We screen 14 films with (11-20) faces for an ionisation energy of 5.09 eV, within 0.06 eV, calculating one candidate after another with PBEsol in VASP. Earlier calculations give the band gap of each candidate, listed below.

| candidate | crystal structure | film | band gap (eV) |
|---|---|---|---|
| Al2GaAs3(11-20) | P3m1 | 4.0 Å | 1.723 |
| Ga4InSbAs4(11-20) | R3m | 4.1 Å | 1.372 |
| AlInSbAs(11-20) | P3m1 | 6.5 Å | 0.670 |
| Si3PbC4(11-20) | P3m1 | 6.5 Å | 0.410 |
| MgSnN2(11-20) | P3m1 | 5.1 Å | 0.326 |
| Cd3TeSeS(11-20) | P3m1 | 8.7 Å | 1.390 |
| Zn2Cd2SeS3(11-20) | R3m | 10.0 Å | 1.690 |
| AlB3N4(11-20) | P3m1 | 5.4 Å | 2.462 |
| Al2In3As3P2(11-20) | R3m | 4.1 Å | 1.738 |
| MgZn2S3(11-20) | P3m1 | 7.7 Å | 2.690 |
| LaZnAgAs2(11-20) | P3m1 | 6.4 Å | 0.445 |
| MgZnCdO3(11-20) | P3m1 | 8.3 Å | 1.198 |
| Al2SbP(11-20) | R3m | 10.3 Å | 0.336 |
| SnPb4Se3S2(11-20) | R-3m | 4.2 Å | 1.374 |

The choice is guided by earlier results for films with (11-20) faces: where the band gap is larger, the ionisation energy is mostly higher as well. The ionisation energy of LaZnAgAs2(11-20), the first candidate, comes out as 3.99 eV. Too low, so we move to a larger band gap: Al2In3As3P2(11-20), with 1.738 eV, gives 5.46 eV. A linear estimate from the last two results gives a band gap of about 1.413 eV. The closest remaining candidate, Cd3TeSeS(11-20) at 1.390 eV, yields 5.57 eV. Against the rule of thumb, Cd3TeSeS(11-20) moved the result away from the target. The band gap is not all that counts, and the search goes on. Since the value exceeds the target, AlInSbAs(11-20) follows, with a smaller band gap (0.670 eV) and a result of 5.10 eV. The result is within tolerance, and the search ends with this crystal after four runs.